Which of 11 crystals that contain iodine has a maximum zone-centre phonon frequency without LO shift of 461 cm⁻¹, within 20 cm⁻¹? To find out, the maximum zone-centre phonon frequency without LO shift is calculated with PET-MAD-S 1.6 in UPET 0.3.1, one candidate at a time.

For every candidate, the volume per atom is known from previous calculations, as the following table shows.

```
candidate            volume per atom (Å³)
K5ICl4 (P4/mmm)                     33.37
Rb5ICl4 (P4/mmm)                    37.94
Li4PbSe2I2 (P4/mmm)                 27.80
Li3SI (R3)                          21.23
Cs5RbI6 (P2/m)                      47.78
CaHgI3 (R3c)                        40.41
Ga4Se2SI (Cm)                       27.21
CsRbSnI5F (Imm2)                    42.64
Li2SnPbI6 (P4/mmm)                  48.77
NaSr2AsI2 (P-6m2)                   35.53
Cs2PtI3F3 (Fmm2)                    33.87
```

Among crystals that contain iodine, the volume per atom and the maximum zone-centre phonon frequency without LO shift tend to move in opposite directions in earlier results, so a larger volume per atom points to a lower maximum zone-centre phonon frequency without LO shift. This helps decide where to look. First in line is Cs5RbI6, with a calculated maximum zone-centre phonon frequency without LO shift of 76 cm⁻¹. The value lies below the target. A smaller volume per atom is needed, and Li4PbSe2I2, with 27.80 Å³, gives 417 cm⁻¹. Following a straight line through the last two points leads to a volume per atom of about 25.22 Å³. The best match left is Ga4Se2SI, with 27.21 Å³, and the calculation returns 358 cm⁻¹. Against expectation, Ga4Se2SI takes the value away from the target. The volume per atom alone cannot decide the matter, and the search goes on. Since the value is below the target, the search moves to a crystal with a smaller volume per atom, namely Li3SI (21.23 Å³), which gives 461 cm⁻¹. With that, the target of 461 cm⁻¹ is met within the tolerance, and the search has found its crystal after four runs.